Searching crystals of three elements for a target minimum direct gap

The question here is which of 13 crystals of three elements has a minimum direct gap of 1.38 eV, to within 0.08 eV. We calculate the minimum direct gap for one candidate at a time with LDA in CP2K.

Earlier calculations provide the mean nearest-neighbour distance for every candidate, shown here.

```
candidate,mean nearest-neighbour distance (Å)
InAlN2 (I-42d),1.9493
ScGaN2 (R-3m),2.1485
MgZrO3 (P4mm),2.0070
Cd4Te3Se (Pmm2),2.7079
NaSi2N3 (Cmc2_1),1.8113
Mo2TeS3 (P3m1),2.4462
Mg4TeSe3 (R3m),2.5844
Ga2HgTe4 (I-4),2.6457
ScSbSe3 (R3m),2.6902
B4PN3 (Pmm2),1.5028
GaSBr (Pmmn),2.4288
CdAl2O4 (spinel),1.9488
Ca5S4O (I4/mmm),2.6002
```

Previous results for crystals of three elements point to a trend: a larger mean nearest-neighbour distance mostly comes with a smaller minimum direct gap. The search follows this trend. For CdAl2O4, the first candidate, the calculated minimum direct gap is 2.84 eV. This is above the target, so we move to a crystal with a larger mean nearest-neighbour distance, namely GaSBr (2.4288 Å), which gives 1.33 eV. The result meets the target of 1.38 eV, so this is the crystal we wanted.